We look for the biaxial strain in the (0001) plane at which MgCdSn2O6 (R3) has a minimum direct gap of 1.86 eV, within 0.02 eV. The runs use PBEsol in VASP. The search is limited to -2, -1, 0, +1 and +2 %. Runs at other settings are not possible.

The first run, at 0 %, gives 1.81 eV. Below target. With only one run the direction is unclear, so we test −1 %, which gives 1.89 eV. The search ends without a match. The target of 1.86 eV falls between the results for −1 % and 0 %, but both miss the tolerance. −1 % comes closest, at 1.89 eV. Linear interpolation gives about −0.6 % for the target.